The task is to find, among 12 crystals that contain cadmium, one whose band gap is 1.30 eV to within 0.07 eV. Each candidate is calculated in turn with HSE06@PBE in GPAW. The structures used here had already been relaxed with another method, r2SCAN. We do know one thing in advance: the mean atomic mass of each candidate, listed below.

| candidate | structure | mean atomic mass (u) |
|---|---|---|
| Mg2CdO3 | R3 | 34.8 |
| MgZnCdO3 | Cmc2_1 | 41.7 |
| ZnCd3Te2Se2 | Amm2 | 102.0 |
| MgCdS2O8 | Amm2 | 27.4 |
| ZnCd3Se4 | Pm | 89.8 |
| Cd12TeSeS10 | P1 | 78.2 |
| In2CdO4 | spinel | 58.0 |
| CdPbSe2 | P6_3mc | 119.4 |
| ZnCdSe2 | P-4m2 | 83.9 |
| CdSiAs2 | I-42d | 72.6 |
| Zn4Cd4Te5Se3 | Pm | 99.1 |
| Zn4CdS5 | P3m1 | 53.4 |

The search is guided by a trend seen in earlier results for crystals that contain cadmium, where a higher mean atomic mass mostly goes with a smaller band gap. We begin with MgZnCdO3, which gives 2.43 eV. The result is above the target, so the next candidate should have a higher mean atomic mass. We take In2CdO4, whose mean atomic mass is 58.0 u, and get 2.42 eV. Since we are above the target, we move to a higher mean atomic mass. The candidate is ZnCdSe2 (83.9 u), and it gives 1.64 eV. The linear estimate gives a mean atomic mass of about 95.2 u. The nearest candidate left is Zn4Cd4Te5Se3, whose mean atomic mass is 99.1 u, and its result is 1.31 eV. This result agrees with 1.30 eV within the tolerance, and the search ends with this crystal after four runs.